### Si2GeO6 (C222): matching a target mean nearest-neighbour distance by varying the pressure

The task was to set the pressure so that Si2GeO6 (C222) had a mean nearest-neighbour distance of 1.6143 Å, within 0.0010 Å. Calculations with PET-OMAD-S+D3(BJ) in UPET answered it. The available settings were 0, 2.5, 5, 7.5 and 10 GPa. No others could be used.

The search began at 10 GPa, which gave 1.6041 Å. We had a value that was too low. The physics was clear: pressure usually brings the atoms closer together. So 7.5 GPa came next. Its result was 1.6089 Å. We drew a straight line through the last two results. It hit the target near 4.7 GPa. We ran the closest setting, 5 GPa, and got 1.6145 Å. The target was 1.6143 Å, and this result fell within the tolerance. The search ended.